The task is to find the strain along [11-20] under uniaxial stress at which GeSiC2 (P-6m2) has a mean nearest-neighbour distance of 1.8300 Å, within 0.0003 Å. The calculations use rev-vdW-DF2 in VASP. Results can be obtained at -1, -0.5, 0, +0.5 and +1 % only.

The first run, at 0 %, gives 1.8290 Å. So far the value is too low. It is known that stretching a crystal usually moves its atoms apart. This points to +1 % as the next setting. The result is 1.8307 Å. A linear estimate from the last two runs puts the target at about +0.59 %. The closest setting on offer is +0.5 %. It gives 1.8298 Å. This lies within the tolerance. The search ends after three runs.